Target band gap among crystals of space group Cm that contain phosphorus

Target: a band gap of 1.136 eV within 0.050 eV, among 9 crystals of space group Cm that contain phosphorus. Each candidate is calculated in turn with PBE in CP2K.

Earlier calculations provide the mean nearest-neighbour distance of every candidate, listed below.

| candidate | mean nearest-neighbour distance (Å) |
|---|---|
| AlGa5Sb5P | 2.5975 |
| Ga2In3Sb2P3 | 2.5661 |
| Ga4AsP3 | 2.3966 |
| Al2Ga6As7P | 2.4634 |
| Al3Ga2Sb2As2P | 2.4912 |
| Ga5AsP3N | 2.2447 |
| Ga2In2SbP3 | 2.4870 |
| Al2Ga3InP6 | 2.3958 |
| Al3In3Sb3As2P | 2.6017 |

Among crystals of space group Cm that contain phosphorus, those with a larger mean nearest-neighbour distance have mostly had a smaller band gap in earlier results, and the choice of candidates follows this.

The search starts with AlGa5Sb5P, whose band gap comes out as 0.000 eV.

Too low, hence a smaller mean nearest-neighbour distance. Al2Ga3InP6, at 2.3958 Å, gives 1.372 eV.

A straight line through the last two results puts the target at a mean nearest-neighbour distance of about 2.4305 Å. Of those left, Al2Ga6As7P comes nearest (2.4634 Å) and gives 0.533 eV.

A straight line through the last two points calls for a mean nearest-neighbour distance of about 2.4148 Å. Ga4AsP3, whose mean nearest-neighbour distance is 2.3966 Å, comes nearest and gives 1.024 eV.

Search ended without a match after four runs. From the results and the search rule, the wanted crystal should have a mean nearest-neighbour distance between 2.3958 Å and 2.3966 Å, but no untried candidate falls in that range. Closest result: Ga4AsP3, at 1.024 eV.